Calculations with MACE-MPA-0 in MACE are used to identify which of 11 crystals that contain tantalum has a Debye temperature of 462 K, to within 6 K. They are done one candidate at a time.

The candidates and their known mean atomic mass are as follows.

```
candidate  structure  mean atomic mass (u)
TaAlW4Mo2     P4/mmm                 141.9
Ta3V3N4         P4mm                  75.2
TaVO4           Cmmm                  49.3
TaW3Si8       I4/mmm                  79.8
Ba2TaInO6     P4/mmm                  66.6
TaNbC2            Pm                  74.5
TaNiO4          Cmmm                  50.6
TaWSiC           R3m                 101.2
TaAg2AsO6        R-3                  56.8
HfTaSiC       P4/mmm                  99.9
Hf2TiTaO8         P2                  59.5
```

Since earlier results for crystals that contain tantalum show that a higher mean atomic mass mostly comes with a lower Debye temperature, the candidates are chosen with this in mind.

For TaWSiC, taken first, the result is 297 K. Since the value lies below the target, TaVO4 follows, with its lower mean atomic mass of 49.3 u. It yields 479 K. The last two results indicate, by a linear estimate, a mean atomic mass of roughly 54.1 u. Among those left, TaAg2AsO6 with 56.8 u is nearest, and its result is 461 K. This agrees with the target of 462 K within the tolerance, which identifies the crystal sought after three runs.